We searched for the pressure that brought the change in volume per atom of Mg2SiSnN4 (C2) to -6.714 %, within 0.300 %, using MACE-MPA-0+D3(BJ) calculations performed with MACE. The grid of settings comprised 4, 8, 12 and 16 GPa only.

The first run, at 16 GPa, gave -8.592 %.

Since the result from the extreme setting used first was too low, all remaining candidates lay on one side of it. The run with 8 GPa followed and yielded -4.811 %.

According to a linear estimate based on the last two runs, the target lay at about 12.0 GPa. The next run was therefore made at 12 GPa, giving -6.802 %.

This lay close enough to the target of -6.714 %, and the search stopped after three runs.